## Search among crystals that contain lithium for a crystal with the wanted shear modulus

Among 11 crystals that contain lithium, we look for one whose shear modulus equals 19.9 GPa, within 2.0 GPa, calculating one candidate after another with MACE-MPA-0 in MACE. The following table lists the mean nearest-neighbour distance for each candidate, taken from earlier calculations.

```
candidate         structure  mean nearest-neighbour distance (Å)
Li2PtOsO6               R-3                               1.9432
Li4TaNb2BiO12            R3                               1.9779
Li2VOsO6                 R3                               1.9282
Li2S           antifluorite                               2.4813
Li2NbAsO6                R3                               1.9247
LiCuHgI4               P222                               2.7004
LiIn2Cu3              P-6m2                               2.5594
LiMg2Ag             Heusler                               2.8888
Li6MnCl8              Fm-3m                               2.5664
Li3Mg2                 C2/m                               2.9582
Li2CdGeO4            Pmn2_1                               1.8897
```

The search draws on earlier results for crystals that contain lithium, which show that a larger mean nearest-neighbour distance mostly comes with a lower shear modulus. For the first candidate, Li4TaNb2BiO12, the calculation yields a shear modulus of 63.1 GPa. Too high, so we turn to LiCuHgI4, whose mean nearest-neighbour distance of 2.7004 Å is larger. It gives 5.5 GPa. From a straight line through the two latest points, the target lies at a mean nearest-neighbour distance of about 2.5198 Å. Among the rest, Li2S with 2.4813 Å is closest. It returns 31.6 GPa. A straight line through the last two results puts the target at a mean nearest-neighbour distance of about 2.5795 Å. Of the remaining candidates, Li6MnCl8 comes nearest (2.5664 Å) and gives 19.1 GPa. This meets the target of 19.9 GPa, and the search stops after four runs.